Which of 13 crystals that contain phosphorus has an elastic constant C44 of 38.40 GPa, within 2.00 GPa? The elastic constant C44 is calculated with MACE-MPA-0 in MACE 0.3.16, one candidate at a time. Earlier calculations give the volume per atom of each candidate:

| candidate | structure | volume per atom (Å³) |
|---|---|---|
| Ga3SbP2 | P3m1 | 23.62 |
| AlGa2SbP2 | P3m1 | 23.66 |
| In4Sb3P | P-43m | 33.54 |
| Mg2PCl | R3m | 25.40 |
| ScP | rock salt | 18.74 |
| GaPd5P | P4/mmm | 15.15 |
| BPO4 | I-4 | 11.07 |
| Al4Sb3P | P-43m | 27.18 |
| InSnPS6 | R3 | 21.27 |
| B3SbAsP | P3m1 | 14.66 |
| MnCuP | P-62m | 12.57 |
| Ga4Sb3P | P-43m | 27.27 |
| Li4ZnP2 | R-3m | 18.10 |

Among crystals that contain phosphorus, earlier results link a larger volume per atom to a lower elastic constant C44 in most cases. The search uses this.

The search starts with In4Sb3P, which gives 25.79 GPa. A smaller volume per atom should raise the result, so Ga4Sb3P (27.27 Å³) follows and gives 39.15 GPa. The search ends here. This crystal meets the target of 38.40 GPa.